**Tuning the strain normal to the plane of SrSbSe2F (P4/nmm) by biaxial strain in the (001) plane**

We look for the biaxial strain in the (001) plane at which the strain normal to the plane of SrSbSe2F (P4/nmm) reaches -1.668 %, within 0.200 %, using SevenNet-l3i5+D3(BJ) in SevenNet 0.13.0. Only the settings -2.4, -1.2, +1.2 and +2.4 % are available for runs.

First, at -2.4 %: 2.325 %. It is known that a crystal that is stretched in a plane usually gets thinner across it. As the current value is too high, the search moves to -1.2 % and obtains 1.130 %. From a straight line through the two latest results, the target should lie near +1.6 %. The closest setting, +1.2 %, gives -1.078 %. A straight line through the last two runs reaches the target at about +1.8 %. The nearest available setting is +2.4 %, which gives -2.113 %. Neither +1.2 % nor +2.4 %, which are neighbours among the available settings, gives a result within the tolerance, although -1.668 % lies between the two. Of these, +2.4 % is closer, with -2.113 %. A linear estimate places the target near +1.9 %.

The runs described above are listed below in the order they were made.

| strain (%) | normal strain (%) |
|---|---|
| -2.4 | 2.325 |
| -1.2 | 1.130 |
| 1.2 | -1.078 |
| 2.4 | -2.113 |